This section looks for an ionisation energy of 3.37 eV among 12 films that contain sulfur, with a tolerance of 0.07 eV. Calculations use r2SCAN in VASP 6.6.1 and are done one by one.

The following table gives the mean nearest-neighbour distance of every candidate. The values come from earlier calculations.

| candidate | crystal structure | film | mean nearest-neighbour distance (Å) |
|---|---|---|---|
| KYS2(11-20) | R-3m | 6.1 Å | 2.776 |
| MgCdS2(11-20) | P3m1 | 8.2 Å | 2.420 |
| Ga2SeS(100) | Pmn2_1 | 9.3 Å | 2.313 |
| K2S(111) | antifluorite | 12.9 Å | 3.202 |
| ZnS(110) | zinc blende | 3.8 Å | 2.245 |
| Cu2SnS3(010) | Cc | 11.6 Å | 2.291 |
| Sn3TeSeS(11-20) | P3m1 | 8.5 Å | 2.732 |
| CdZnS2(11-20) | R3m | 9.9 Å | 2.351 |
| Cd2HgS3(11-20) | P3m1 | 8.3 Å | 2.486 |
| Zn3SeS2(010) | Imm2 | 11.6 Å | 2.312 |
| Mg3HgSe2S2(11-20) | P3m1 | 8.3 Å | 2.453 |
| Lu2S3(0001) | R-3c | 6.0 Å | 2.511 |

Among films that contain sulfur, earlier results link a larger mean nearest-neighbour distance to a lower ionisation energy in most cases. We use this to choose.

A first calculation on Sn3TeSeS(11-20) gives 4.69 eV.

This is too high. A crystal with a larger mean nearest-neighbour distance is next: K2S(111), with 3.202 Å. It gives 3.33 eV.

That is within the tolerance, so this crystal is the one sought. The search took two runs.